The aim is to find which of 15 crystals of three elements has a minimum direct gap of 1.23 eV, within 0.20 eV. The minimum direct gap is calculated for one candidate at a time with HSE06 in VASP 6.6.1. Structural relaxation had been carried out beforehand with PBEsol.

The mean atomic mass of each candidate is already known and is listed below.

\begin{tabular}{lr}
\hline
candidate & mean atomic mass (u) \\
\hline
Si3SnO8 (P3) & 27.6 \\
Hf3SnO8 (P-4m2) & 65.2 \\
YGaN2 (I4\_1/amd) & 46.7 \\
CuReO4 (Fd-3m) & 52.3 \\
Ge2PbSe3 (Immm) & 98.2 \\
Sr2HfO4 (I4/mmm) & 59.7 \\
ZrTiO4 (P2/c) & 33.8 \\
BaLiBi (P-6m2) & 117.8 \\
RbScS2 (R-3m) & 48.6 \\
Zr3HfSe8 (P1) & 90.3 \\
CaTiN2 (I-42d) & 29.0 \\
NaCdCl3 (cubic perovskite) & 48.4 \\
Ge2CO6 (C222) & 28.1 \\
Si5GeC6 (P3m1) & 23.8 \\
TaNbO5 (Cm) & 50.6 \\
\hline
\end{tabular}

For crystals of three elements, earlier results indicate that the minimum direct gap is mostly smaller when the mean atomic mass is higher. This rule guided the next choice.

1. RbScS2 is calculated first. Its minimum direct gap is 3.73 eV.
2. Because the result is too high, Zr3HfSe8 is calculated next, as its mean atomic mass of 90.3 u is higher. It gives 1.33 eV.

The target is met by Zr3HfSe8, with a value of 1.33 eV.